At which pressure does the lattice parameter a of Zr2Fe2AsI (R3m) reach 4.144 Å, within 0.004 Å? We answer this with PBEsol calculations in CP2K. Our choice is restricted to 0, 2.5, 5 and 10 GPa, because these are the only settings at which a run can be done.

We begin with 0 GPa, which gives 4.184 Å. At this point the value is too high. Recall that pressure usually shortens the lattice parameters. Following this, we move to 5 GPa, which gives 4.142 Å.

That is within the tolerance, and the search ends here. If we interpolate between the runs, the value of exactly 4.144 Å falls at about 4.76 GPa.